This search covers 10 crystals of space group Cmmm. The target mean nearest-neighbour distance is 2.342 Å, within 0.020 Å. Candidates are calculated one after the other with PET-OMat-S in UPET. Known mean atomic mass of the candidates:

| candidate | mean atomic mass (u) |
|---|---|
| TaNb2W3 | 153.0 |
| TiNbAl6 | 37.8 |
| ScInN2 | 46.9 |
| ZrHfTi2N4 | 52.7 |
| Co2NiPt | 92.9 |
| Ni3Ag2Ru5 | 89.7 |
| RuSiS4 | 42.9 |
| ZrSnSe2S2 | 72.0 |
| NbTeO | 78.8 |
| TaAg | 144.4 |

Earlier data on crystals of space group Cmmm: mean atomic mass and mean nearest-neighbour distance mostly rise together. So a higher mean atomic mass points to a larger mean nearest-neighbour distance. This guides the selection.

First candidate: RuSiS4. Its mean nearest-neighbour distance comes out at 2.311 Å. The result is too low. Next is a crystal with a higher mean atomic mass: ScInN2, with 46.9 u. It gives 2.276 Å. The result for ScInN2 moved away from the target. This goes against the rule of thumb. So the mean atomic mass is not all that counts. The search goes on. Since the value is too low, the next choice is ZrHfTi2N4, with a higher mean atomic mass of 52.7 u. The calculation returns 2.205 Å. ZrHfTi2N4 moved the value away from the target, against the rule of thumb. The mean atomic mass alone does not decide the result. The search continues. Since the value falls short of the target, the next candidate should have a higher mean atomic mass. I chose NbTeO (78.8 u) and obtained 2.338 Å. This crystal meets the target. The search is complete.